At which strain along [110] under uniaxial stress does the density of Ge2Sn3C (I-4m2) reach 5.90 g/cm³, within 0.01 g/cm³? Runs with PET-OMAD-S in UPET answer this. The available settings are 0, +1.5, +3 and +4.5 %. No other setting can be run.

A first run at 0 % yields 5.98 g/cm³. It is known that stretching a crystal usually lowers its density. Because the current value is too high, the next run used +1.5 % and obtained 5.95 g/cm³. The last two runs, joined by a straight line, point to about +4.0 %. At +4.5 %, the nearest available setting, the result is 5.90 g/cm³. Since the result is within the tolerance, the search ends.

Each run mentioned above appears in the table below, listed in the order it was made.

```
strain (%)  density (g/cm³)
0                      5.98
1.5                    5.95
4.5                    5.90
```